Our goal is a crystal with a bulk modulus of 100.97 GPa, allowing 2.00 GPa either way. There are 10 crystals of space group Pm-3m that contain oxygen to choose from, and each calculation, done with PBEsol in Quantum ESPRESSO, covers one of them.

Here is the mean nearest-neighbour distance of each candidate, taken from earlier calculations.

| candidate | mean nearest-neighbour distance (Å) |
|---|---|
| Ba4S3O | 3.0962 |
| Sr4S3O | 2.9070 |
| CaZn3O4 | 2.2020 |
| Na8SO3 | 2.4896 |
| Sr3MgO4 | 2.4889 |
| Ca4S3O | 2.7362 |
| K3IO | 2.8464 |
| Ba3CdO4 | 2.6799 |
| Ba4Se3O | 3.1906 |
| Ca4SO3 | 2.5260 |

To choose the next candidate, we use a trend from earlier results for crystals of space group Pm-3m that contain oxygen: where the mean nearest-neighbour distance is larger, the bulk modulus is mostly lower. Starting with Ca4SO3, we get 89.53 GPa. Since the result is too low, Sr3MgO4 comes next. Its mean nearest-neighbour distance of 2.4889 Å is smaller. The calculation gives 101.44 GPa. That matches the target of 100.97 GPa, so the search ends with this crystal.